Which of 10 crystals that contain hafnium has an effective hole mass of 1.71 mₑ, within 0.07 mₑ? We calculate the effective hole mass for one candidate at a time with r2SCAN+rVV10 in VASP 6.6.1. The crystal structures were relaxed with PBEsol before these calculations.

For each candidate, the band gap is known from earlier calculations. The table shows these values.

```
candidate          band gap (eV)
Zr2HfSiO8 (Pmm2)             2.4
HfSO (P2_13)                 3.2
HfTi3O8 (Cm)                 3.3
BaHfBi2O6 (R32)              0.9
Hf3SnO8 (Immm)               3.3
HfSnO4 (I4_1md)              2.9
ZrHfGe2O8 (I-4m2)            5.0
ZrHf2SnO8 (Pmmm)             3.1
Hf2SN2 (P6_3/mmc)            1.2
HfSnO4 (P2_1/m)              3.3
```

In earlier results for crystals that contain hafnium, the band gap and the effective hole mass mostly rise together. A larger band gap points to a larger effective hole mass. This guides the search.

The first candidate is HfTi3O8. Its effective hole mass comes out as 3.17 mₑ.

Too high. We pick a candidate with a smaller band gap, Hf2SN2 (1.2 eV). The result is 0.45 mₑ.

A straight line through the last two results points to a band gap of about 2.2 eV. So Zr2HfSiO8, with 2.4 eV, is next. This gives 1.42 mₑ.

A straight line through the last two results puts the target at a band gap of about 2.8 eV. Among those left, HfSnO4 (I4_1md) comes nearest (2.9 eV). It gives 1.72 mₑ.

With 1.72 mₑ, HfSnO4 (I4_1md) meets the target of 1.71 mₑ. The search used four runs.